We search 10 crystals that contain strontium for a band gap of 1.5 eV, allowing 0.2 eV either way. One candidate at a time, the band gap is calculated with PBEsol in GPAW. The table below lists the mean atomic mass of each candidate, which is already known.

| candidate | structure | mean atomic mass (u) |
|---|---|---|
| SrSe2C2N2 | C2/c | 42.5 |
| BaSr3F8 | C2/m | 46.0 |
| SrPd2AsP | Fmm2 | 81.3 |
| BaSrRhO4 | I4mm | 56.0 |
| SrGaCu2 | R-3m | 71.1 |
| SrHfO3 | I4/mcm | 62.8 |
| Sr2ZrPbO6 | P4/m | 57.0 |
| SrCl2 | Pnnm | 52.8 |
| Sr2Ca2AsPBr2 | I4/mmm | 65.1 |
| BaSrBi4O12 | P2/m | 69.6 |

For crystals that contain strontium, earlier results point to an opposite trend: a higher mean atomic mass mostly means a smaller band gap. That trend guides our choice.

Starting with SrHfO3, we find a band gap of 4.1 eV. The result is above the target. We therefore move to a higher mean atomic mass and try SrGaCu2 (71.1 u), which gives 0.0 eV. A straight line through the last two results puts the target at a mean atomic mass of about 68.1 u. Of the candidates left, BaSrBi4O12 comes nearest (69.6 u), and it gives 1.5 eV. This is the crystal that meets the target, found after three runs.